## The minimum direct gap of BaMgSe2 (R-3m) and the pressure needed to reach a given value

We now ask at which pressure the minimum direct gap of BaMgSe2 (R-3m) reaches 3.126 eV, to within 0.020 eV, and we answer this with calculations using HSE06@PBE in GPAW 26.7.0. The crystal structures used here had been relaxed beforehand with PBE. The calculations, however, can be carried out only at 0, 2, 4 and 6 GPa, so any answer has to come from among these settings.

Starting at 4 GPa, we obtain 3.036 eV. That lies below the target. With only one run we do not yet know which way to move, so we add a run at 0 GPa, which yields 2.750 eV. Fitting a straight line to the last two points, we expect the target at about 5.3 GPa, so the next run is at 6 GPa, the nearest available setting. It yields 3.137 eV. That falls within the tolerance, so no further runs are needed, and the search is complete after three runs.

For reference, the runs discussed above are gathered in the following table in the order in which they were made.

```
pressure (GPa)  minimum direct gap (eV)
4                                 3.036
0                                 2.750
6                                 3.137
```